The question is at which biaxial strain in the (100) plane the volume per atom of HfTi2VS8 (Pmmm) reaches 19.806 Å³, within 0.040 Å³. Calculations with SevenNet-0 in SevenNet 0.13.0 answer it. Only the settings -2, -1, 0, +1 and +2 % are available for runs.

At +1 % the result is 20.433 Å³. It is known that stretching a crystal usually gives it more volume. The value reached so far is too high. The next run therefore uses -1 %. Its result is 20.006 Å³. The last two runs define a straight line. It meets the target at about -1.9 %. At -2 %, the nearest setting, the value is 19.832 Å³. The tolerance is met. The search is complete after three runs.

Table of runs, in order of calculation:

| strain (%) | volume per atom (Å³) |
|---|---|
| 1 | 20.433 |
| -1 | 20.006 |
| -2 | 19.832 |